Among 11 sheets that contain molybdenum, we seek one with a minimum direct gap of 1.54 eV (within 0.02 eV). Candidates are calculated singly, with LDA in SIESTA 5.4.2, until one meets this. The table below lists the mean nearest-neighbour distance of each candidate, taken from earlier calculations.

| candidate | form | mean nearest-neighbour distance (Å) |
|---|---|---|
| Mo2TeSeS2 | single layer | 2.47 |
| W2MoTe6 | single layer | 2.72 |
| WMoS4 | 3 layers | 2.39 |
| MoTeSe | 2 layers | 2.59 |
| WMoSe2S2 | 2 layers | 2.43 |
| WMoSe4 | 3 layers | 2.53 |
| Mo2SeS3 | single layer | 2.41 |
| MoS2 | parallel, S over S | 2.39 |
| MoSe2 | parallel, Se over Se | 2.53 |
| MoSeS | parallel, S over Se | 2.43 |
| MoTe2 | single layer | 2.72 |

Since earlier results for sheets that contain molybdenum show the minimum direct gap mostly to be smaller when the mean nearest-neighbour distance is larger, the candidates are chosen with this in mind.

The first candidate is WMoSe4, whose minimum direct gap comes out as 1.30 eV. Since the value falls short of the target, the next candidate should have a smaller mean nearest-neighbour distance. This is WMoSe2S2, at 2.43 Å, which yields 1.56 eV. Since this agrees with 1.54 eV, the crystal sought has been found, after two runs.